For CdSe (wurtzite), we look for the strain along [0001] under uniaxial stress at which the uniaxial stress equals -1.244 GPa within 0.100 GPa. Each run uses optB88-vdW in SIESTA 5.4.2. Our calculations admit no settings other than -3, -1.5, +1.5 and +3 %.

We start the search at -1.5 %, which gives -0.776 GPa.

The value so far is too high. Since more stretching needs more tensile stress, the next run moves to -3 %, which gives -1.498 GPa.

The settings -3 % and -1.5 % are neighbours, and the target -1.244 GPa lies between their results, yet neither result falls within the tolerance. The closer of the two is -3 %, with -1.498 GPa. A straight line between the two results reaches the target at about -2.5 %.